The task is to determine the biaxial strain in the (0001) plane at which the density of Hf2CN4 (P-3m1) reaches 8.042 g/cm³, within 0.020 g/cm³. This is addressed by calculations with PBEsol in VASP. Calculations are available only at the following settings: 0, +1, +2 and +3 %.

At 0 %, the initial run gives 8.365 g/cm³. At this stage the result is too high. It is known that stretching a crystal usually lowers its density. The search therefore moves to +1 %, where the value is 8.257 g/cm³.

From a straight line through the previous two points, the target should be reached at roughly +3.0 %. The next run, at +3 %, gives 8.049 g/cm³. The result agrees with the target of 8.042 g/cm³ within the tolerance, so no further runs are needed.

The following table records all runs described above, in chronological order.

| strain (%) | density (g/cm³) |
|---|---|
| 0 | 8.365 |
| 1 | 8.257 |
| 3 | 8.049 |